**Tuning the lattice parameter c of CrW2MoO12 (Imm2) through the pressure**

Calculations with PBEsol in VASP locate the pressure at which the lattice parameter c of CrW2MoO12 (Imm2) comes to 7.72 Å, accepting a deviation of 0.02 Å. We compute this quantity only at 0, 4, 8 and 16 GPa.

Starting at 0 GPa, we obtain a value of 8.03 Å.

The value so far is too high. Since pressure usually shortens the lattice parameters, the next run uses 4 GPa, which gives 7.83 Å.

A straight line through the last two runs reaches the target at about 6.2 GPa. The nearest available setting, 8 GPa, gives 7.73 Å.

This result lies within the tolerance, and the search ends.